# Finding a target formation energy among crystals that contain ruthenium

Among 14 crystals that contain ruthenium, which one has a formation energy of −1.286 eV/atom, within 0.060 eV/atom? I find out with PBE calculations in VASP 6.6.1, one crystal at a time. Below is the mean atomic mass of all candidates, known before the search.

```
candidate,mean atomic mass (u)
RhRu3 (R-3m),101.5
Al3RhRu2 (Pmmm),64.3
RuWO4 (Cmmm),58.2
NiIrRu2 (I4/mmm),113.3
TiNiRuW (F-43m),97.9
Co2CuRu3 (Pm),80.8
In3Ru (P4_2/mnm),111.4
VIr2RuO8 (Cmm2),55.4
ScRu2BiO6 (R3),55.2
Ni2IrRuSi8 (P4/mmm),52.9
MnRuSn4 (I422),105.1
Nb3Mn4RuC2 (P4/mbm),62.4
TiNbAl2Ru4 (R-3m),74.9
Al8Ag2PtRu (C2),60.6
```

I choose the candidates using a trend from earlier results: among crystals that contain ruthenium, the formation energy is mostly higher where the mean atomic mass is higher.

1. My first calculation is for ScRu2BiO6, which gives −1.469 eV/atom.
2. Too low. The next candidate should have a higher mean atomic mass, so I pick Nb3Mn4RuC2 (62.4 u), which gives −0.078 eV/atom.
3. I draw a straight line through the last two points and read off a mean atomic mass of about 56.1 u. Among those left, VIr2RuO8 (55.4 u) is nearest, and I get −1.246 eV/atom.

This is the crystal I was looking for, so the search ends after three runs.